# BaSrHfTiO6 (P4/nmm): biaxial strain in the (001) plane required for a target density

The task is to find the biaxial strain in the (001) plane that brings the density of BaSrHfTiO6 (P4/nmm) to 6.97 g/cm³, within 0.01 g/cm³, with PBEsol calculations in the unnamed plane-wave code. Calculations are available only at -2.25, -1.5, -0.75 and 0 %.

At 0 %, the first run yields 6.89 g/cm³. Since stretching a crystal usually lowers its density and the present value is too low, -1.5 % is the natural next setting. It yields 7.05 g/cm³. A linear estimate from the last two runs puts the target near -0.75 %. The closest setting available is -0.75 %, which gives 6.97 g/cm³. At -0.75 %, the result of 6.97 g/cm³ lies within the tolerance, and the search ends after three runs.